The runs below search 9 boron vacancies for one whose defect formation energy is 0.552 eV, allowing 0.100 eV either way. Each run covers one candidate and uses PBEsol in the unnamed plane-wave code.

The table below lists the outward shift of the neighbours of each candidate, taken from earlier calculations.

\begin{tabular}{lrrr}
\hline
candidate & crystal structure & defect & mean outward shift of neighbours (Å) \\
\hline
FeNiB & Ima2 & B vacancy, cell of 23 atoms & -0.01 \\
KBe2BO3F2 & R32 & B vacancy, cell of 35 atoms & 0.07 \\
MoB2 & P6\_3/mmc & B vacancy (site 2 of 3), cell of 47 atoms & -0.05 \\
WB4 & Immm & B vacancy, cell of 39 atoms & 0.07 \\
EuB6 & Pm-3m & B vacancy, cell of 27 atoms & 0.00 \\
YNi2B2C & I4/mmm & B vacancy, cell of 29 atoms & -0.21 \\
TiNbB2 & Amm2 & B vacancy (site 2 of 2), cell of 27 atoms & 0.15 \\
Lu2AlGaB8 & Amm2 & B vacancy (site 1 of 5), cell of 23 atoms & 0.09 \\
FeNiB2 & Amm2 & B vacancy (site 1 of 2), cell of 23 atoms & -0.04 \\
\hline
\end{tabular}

Among boron vacancies, earlier results suggest that a larger outward shift of the neighbours mostly goes with a higher defect formation energy. The search uses this to choose the next candidate.

The search begins with the B vacancy in Lu2AlGaB8, which gives 2.349 eV.

To bring the result down, the search picks a crystal with a smaller outward shift of the neighbours: the B vacancy in EuB6 (0.00 Å). It gives 3.546 eV.

With the B vacancy in EuB6, the result went the wrong way. This shows that the outward shift of the neighbours is not the only factor, and the search continues from here. To bring the result down, the search picks a crystal with a smaller outward shift of the neighbours: the B vacancy in FeNiB2 (−0.04 Å). It gives 1.039 eV.

A linear estimate from the last two results places the target near an outward shift of the neighbours of −0.05 Å. The closest remaining candidate is the B vacancy in MoB2, at −0.05 Å. It gives 0.500 eV.

This is the crystal that was looked for, found after four runs.